## Band gap screening of crystals of two elements against a target value

The aim is to find which of 15 crystals of two elements has a band gap of 3.24 eV, to within 0.30 eV. The band gap is calculated for one candidate at a time with r2SCAN+D3(BJ) in the unnamed code. Each candidate's mean atomic mass is known beforehand and is given in the table below.

\begin{tabular}{lrr}
\hline
candidate & structure & mean atomic mass (u) \\
\hline
NbB2 & P6/mmm & 38 \\
MoS2 & R3m & 53 \\
AsS2 & C2/m & 46 \\
BeO & P4\_2/mnm & 13 \\
CO2 & P4\_12\_12 & 15 \\
InTe & R3m & 121 \\
GeN2 & Pa-3 & 34 \\
AlAs & zinc blende & 51 \\
IrO2 & P4\_2/mnm & 75 \\
GeO2 & CdI2 type & 35 \\
RuS2 & Pa-3 & 55 \\
HfS2 & CdI2 type & 81 \\
CdSe & P3\_221 & 96 \\
GeO2 & P3\_121 & 35 \\
SeC & Pnma & 45 \\
\hline
\end{tabular}

Among crystals of two elements, a higher mean atomic mass has mostly gone with a smaller band gap in earlier results. This trend is used to choose which candidate to try. The first candidate is IrO2, whose band gap comes out at 0.00 eV. This is too low, so a crystal with a lower mean atomic mass comes next: NbB2, whose mean atomic mass is 38 u. It gives 0.00 eV. With the value below the target, a candidate with a lower mean atomic mass is needed, and BeO (13 u) gives 8.19 eV. Drawing a straight line through the two latest results gives a mean atomic mass of about 28 u. GeN2, with 34 u, is the nearest of those remaining and gives 3.07 eV. This is the crystal that was sought, and the search ends here.